We used tblite 0.8.0 with GFN1-xTB to work out which biaxial strain in the (0001) plane gave SiGeSn3 (R3m) a mean nearest-neighbour distance of 2.572 Å, allowing 0.001 Å either way. Only the settings -3, -2, -1 and 0 % are admissible for the calculations.

The first run, at 0 %, gave 2.587 Å. At this point the value was too high. We knew that stretching a crystal usually moves its atoms apart, so we moved to -1 %, which gave 2.581 Å. The direction was right, but we had not gone far enough. We continued to -2 %, which came out at 2.575 Å. The last change helped but fell short, so the next run went further, at -3 %, and gave 2.572 Å. That was within the tolerance, so we stopped there.

The table below lists every run described above, in the order they were made.

```
strain (%),mean nearest-neighbour distance (Å)
0,2.587
-1,2.581
-2,2.575
-3,2.572
```